Calculations at the r2SCAN level with VASP 6.6.1 were used to find the pressure for which the volume per atom of SrZrSe3 (P6_3/mmc) equals 27.30 Å³ to within 0.06 Å³. No runs are possible at settings other than 0, 0.5, 1, 1.5 and 2 GPa.

A first run at 0 GPa gave 27.92 Å³. The value obtained so far was too high. Since pressure lowers the volume per atom, the search moved to 1 GPa, which gave 27.28 Å³. With this value, the target is reproduced within the tolerance, and the search was terminated. Interpolation between the runs places a value of exactly 27.30 Å³ at about 0.969 GPa.